Search among crystals that contain magnesium for a target volume per atom

This report tracks a search among 9 crystals that contain magnesium for a volume per atom of 9.893 Å³ within 0.600 Å³, using WC in SIESTA, one candidate per run. The mean atomic mass of each candidate is already known:

| candidate | structure | mean atomic mass (u) |
|---|---|---|
| MgZn5Te3Se3 | P3m1 | 81 |
| MgHgSi2O6 | R3 | 38 |
| MgS3 | P-42_1m | 30 |
| MgZn2Cd3O6 | P3m1 | 49 |
| Y3MgTl2 | P-3m1 | 117 |
| MgO | zinc blende | 20 |
| Mg2ZnCdO4 | P3m1 | 36 |
| MgH2 | Pbcn | 9 |
| MgCdS2 | R3m | 50 |

The choice is guided by earlier results for crystals that contain magnesium: there, a higher mean atomic mass mostly means a larger volume per atom.

1. The first calculation, for MgZn2Cd3O6, gives 13.844 Å³.
2. Above target. The next candidate, MgS3, has a lower mean atomic mass of 30 u and gives 21.715 Å³.
3. The result for MgS3 moved away from the target, against the rule of thumb, so mean atomic mass is not all that counts. The search continues. Since the value is too high, we pick MgH2, whose mean atomic mass is lower at 9 u. The result is 9.898 Å³.

The target of 9.893 Å³ is met, and the search ends with this crystal.